This section searches for the biaxial strain in the (111) plane that gives CeO2 (fluorite) a volume per atom of 13.55 Å³, within 0.01 Å³, using PBE+D3 in CP2K 2026.2. In this workflow the setting can take the values 0, +0.5, +1 and +1.5 % and nothing in between.

The first run, at 0 %, gives 13.49 Å³. The current value is too low. Since stretching a crystal usually gives it more volume, the next setting has to lie on the side that corrects this, which is +0.5 %. It gives 13.55 Å³. Since this is close enough to 13.55 Å³, within the tolerance, no further runs are needed. The search took two runs in total.